## Search over share of Se replaced by Te for the lattice parameter b of GaSe (R3m)

Goal: find the share of Se replaced by Te at which the lattice parameter b of GaSe (R3m) reaches 3.92 Å, within 0.02 Å. Calculated with r2SCAN+D3(BJ) in GPAW 26.7.0. We can compute at 0, 25, 50, 75 and 100 % and at no other settings.

Run 1, at 75 %, gives 3.99 Å. Value too high so far. Direction unknown, so tried 25 %. Got 3.84 Å. From a straight line through the last two results: about 52 %. Nearest setting, 50 %, gives 3.92 Å. This meets the target of 3.92 Å. Done after three runs.

Run list, oldest first:

```
share replaced (%),b (Å)
75,3.99
25,3.84
50,3.92
```